**Searching crystals of three elements for a wanted minimum direct gap**

Which of 8 crystals of three elements has a minimum direct gap of 2.2 eV, within 0.1 eV? To find out, we run optB88-vdW calculations in VASP, one candidate per run. Just so it's clear where the structures come from, they had been relaxed with PBEsol beforehand, not with the method used for these values. What we have to start with is the mean atomic mass of each one:

| candidate | mean atomic mass (u) |
|---|---|
| Li4AgF5 (I4/mmm) | 23 |
| SrGeS3 (R3m) | 51 |
| Si2GeO6 (C222) | 25 |
| ScSb5O12 (R-3m) | 47 |
| MgPb7S8 (P2/m) | 108 |
| HfTiO4 (P2_1/c) | 48 |
| MgZnO2 (R-3m) | 30 |
| ScAlO3 (Pnma) | 24 |

So for crystals of three elements, earlier results say the mean atomic mass and the minimum direct gap mostly move in opposite directions. A higher mean atomic mass tends to mean a smaller minimum direct gap, and we pick on that basis.

The first candidate is Si2GeO6, and it gives 4.5 eV.

That is too high, so a crystal with a higher mean atomic mass comes next: SrGeS3, with a mean atomic mass of 51 u. It gives 0.5 eV.

A linear estimate from the last two results suggests a mean atomic mass of roughly 40 u. The nearest remaining candidate is ScSb5O12, with 47 u, and it gives 3.1 eV.

The value is too high. A crystal with a higher mean atomic mass is taken next, HfTiO4 (48 u), and gives 2.2 eV.

So the search is over, since this crystal is the one being looked for.